Hunting for a particular minimum direct gap among crystals of four elements

The task is to find, among 17 crystals of four elements, one with a minimum direct gap of 7.825 eV, give or take 0.200 eV. Candidates are calculated one by one with HSE06@PBE in GPAW 26.7.0. The crystal structures had already been relaxed with PBE before these calculations were made.

The mean atomic mass of each candidate is already known, and is listed below.

```
candidate     structure  mean atomic mass (u)
Cs3BiSbI9          P3m1                   134
MgZn3Cd2O6           R3                    45
RbLiTa2O6          Amm2                    55
RbNaHI             P4mm                    59
Na3Li2Ag3Se4         Cm                    60
BiSbAs2O10          P-1                    46
LiNbGeO5           Pnma                    32
NaLiCl2O8          Amm2                    19
AlGaIn2N4          Fmm2                    48
NaYZr2O6          Fm-3m                    39
Li6IClO2         P4/mmm                    24
Y2AlBN4              Cm                    34
Al3Ga2As3P2          Cm                    51
K2Si2Ge2O7        P-3m1                    30
Ca2Hf3PbO9       P4/mmm                    64
Ca2NbAlO6        P4/mmm                    30
SrCaZr2O6         I-42m                    41
```

Previous results for crystals of four elements suggest a useful rule: where the mean atomic mass is higher, the minimum direct gap is mostly smaller. The search makes use of this.

1. For Li6IClO2, the first crystal calculated, the minimum direct gap is 5.858 eV.
2. That is too low, so the next candidate should have a lower mean atomic mass: NaLiCl2O8, with 19 u. It gives 7.806 eV.

This is the crystal being sought, so the search ends here.